We look for the pressure at which Ti3Nb2V2N7 (R3m) has a lattice parameter c of 50.925 Å, within 0.050 Å, and run PBEsol calculations in VASP to find it. We can run the calculations only at 0, 5, 10 and 20 GPa.

We begin with 5 GPa, which gives 51.156 Å. The current value is too high. Physics tells us that pressure usually shortens the lattice parameters. On that basis we pick 20 GPa next and get 50.488 Å. From the last two runs, a linear estimate gives about 10.2 GPa. The nearest setting we can use is 10 GPa, and it gives 50.913 Å. The result falls within the tolerance, and we stop after three runs.